We want to find the biaxial strain in the (0001) plane at which TiS2 (CdI2 type) has a mean nearest-neighbour distance of 2.4137 Å, give or take 0.0006 Å. To get there we run PBE+D3(BJ) calculations in GPAW 26.7.0. Keep in mind that runs are possible only at 0, +0.5, +1 and +1.5 %, and at no other setting.

The first run is at +1.5 %, and it gives 2.4215 Å. The result is too high. It helps to recall that stretching a crystal usually moves its atoms apart. Following that, we try +1 %, which gives 2.4177 Å. A straight line through the last two runs reaches the target at about +0.47 %. The nearest setting we can use is +0.5 %, and it gives 2.4140 Å. That is within the tolerance, and the search stops after three runs.

Here are all the runs described above, in the order they were made.

| strain (%) | mean nearest-neighbour distance (Å) |
|---|---|
| 1.5 | 2.4215 |
| 1 | 2.4177 |
| 0.5 | 2.4140 |